At what strain along [100] under uniaxial stress does the density of Al2GaIn3N6 (Cm) come to 5.707 g/cm³, within 0.004 g/cm³? To answer this, we carried out PET-OMat-S calculations with UPET. Only the settings -3, -2, -1 and 0 % are accessible in these calculations.

Starting at 0 %, we obtain 5.675 g/cm³. Our value is too low. We know that stretching a crystal usually lowers its density, so the next setting to try is −1 %, and it yields 5.704 g/cm³. This is within the tolerance of the target, and the search ends here.